Solution sheet: biaxial strain in the (001) plane and the band gap of Nb2Pb2O7 (Fd-3m)

Task: find the biaxial strain in the (001) plane at which Nb2Pb2O7 (Fd-3m) has a band gap of 1.04 eV, within 0.01 eV. The runs use PBE in GPAW. We can run the calculation at -2.4, -1.6, -0.8 and 0 % only.

Start at −2.4 %. The result is 0.97 eV. Run one used an end setting and came out too low. That leaves settings on one side only. Next is −0.8 %, which gives 1.04 eV. The value lies within the tolerance, so we stop.